### The substitution energy across silver-doped crystals that contain platinum: finding a match

The task is to find, among 10 silver-doped crystals that contain platinum, a crystal whose substitution energy is 0.47 eV to within 0.08 eV. Each candidate is calculated in turn with PET-OMat-S, using UPET. Earlier calculations already give the distance to the site's neighbours for each candidate, as listed in the following table.

```
candidate  crystal structure                                                             defect  mean distance to neighbours (Å)
LiPt7                  Fm-3m                                         Ag-doped, cell of 32 atoms                            2.799
MgPd2Pt5              I4/mmm                                         Ag-doped, cell of 32 atoms                            2.827
Hg2Pt                 P4/mmm                                         Ag-doped, cell of 24 atoms                            2.896
BaPtSi3                 I4mm                                         Ag-doped, cell of 25 atoms                            2.635
PdPt3Si2                C222                                         Ag-doped, cell of 24 atoms                            2.750
VPt3              Cu3Au type                                         Ag-doped, cell of 32 atoms                            2.798
Pt4Si3Ge                  Pm                                         Ag-doped, cell of 32 atoms                            2.746
Al2Pt                 I4/mmm  Ag-doped, +1% biaxial strain in the (001) plane, cell of 24 atoms                            2.675
Al4CuPt                 I422                                         Ag-doped, cell of 24 atoms                            2.666
Y2NiPtBi2                R3m                                         Ag-doped, cell of 24 atoms                            2.958
```

Among silver-doped crystals that contain platinum, earlier results show that the substitution energy is mostly lower when the distance to the site's neighbours is larger, which gives us a sensible order in which to test the candidates. We begin the search with Ag-doped Al4CuPt, obtaining a substitution energy of 2.47 eV. Since we are above the target, the next candidate should have a larger distance to the site's neighbours. We choose Ag-doped Hg2Pt, whose distance to the site's neighbours is 2.896 Å, and get 0.47 eV. This matches the target of 0.47 eV, so the search stops after two runs.